This search goes through 9 crystals that contain phosphorus, calculating the elastic constant C11 of each in turn with PET-OMat-S in UPET, until one reaches 73.21 GPa within 10.00 GPa.

Listed below is the mean nearest-neighbour distance for each candidate, taken from earlier calculations.

| candidate | structure | mean nearest-neighbour distance (Å) |
|---|---|---|
| In2AsP | I-42d | 2.6099 |
| K4SnP2 | R-3m | 3.0335 |
| NbCrW2AsP | P4mm | 2.5727 |
| Co2SbP | P-6m2 | 2.3905 |
| Ga5Sb2As2P | R3m | 2.5026 |
| BaSrPt2AsP | P-3m1 | 2.7587 |
| GaIn3P4 | P-43m | 2.4766 |
| Ga5AsP4 | R3m | 2.3915 |
| B4AsPN2 | R3m | 1.7098 |

Among crystals that contain phosphorus, earlier results show that a larger mean nearest-neighbour distance mostly goes with a lower elastic constant C11, and the choice follows this.

1. First up: GaIn3P4, with an elastic constant C11 of 92.25 GPa.
2. Since the result exceeds the target, Ga5Sb2As2P follows, with a larger mean nearest-neighbour distance of 2.5026 Å, and yields 102.07 GPa.
3. Contrary to the rule of thumb, Ga5Sb2As2P takes the result away from the target, showing that mean nearest-neighbour distance is not the whole story. Searching continues. With the value too high, In2AsP is tried next for its larger mean nearest-neighbour distance of 2.6099 Å. Result: 77.87 GPa.

The search ends here, after three runs: this crystal meets the target, 73.21 GPa.